Finding the biaxial strain in the (010) plane that gives AlGa2InP4 (Pm) the wanted band gap

Problem: at which biaxial strain in the (010) plane does the band gap of AlGa2InP4 (Pm) reach 1.641 eV, to within 0.010 eV? We answer this with HSE06@PBE calculations in GPAW 26.7.0. The structures used here were not relaxed with the same method: they had been relaxed with PBE beforehand. Keep in mind that calculations are available only at 0, +0.5, +1 and +1.5 %, so the answer has to be one of these settings.

The first run, at 0 %, gives 1.846 eV. Result of the first run, at an extreme setting: too high. Settings on one side are therefore excluded, and +0.5 % is run next. It gives 1.785 eV. Drawing a straight line through the last two results, we expect the target at about +1.68 %. The nearest setting we can use is +1.5 %, and it gives 1.647 eV. This is within the tolerance, so the search stops here.

The table below lists all runs described above, in the order in which they were made.

| strain (%) | band gap (eV) |
|---|---|
| 0 | 1.846 |
| 0.5 | 1.785 |
| 1.5 | 1.647 |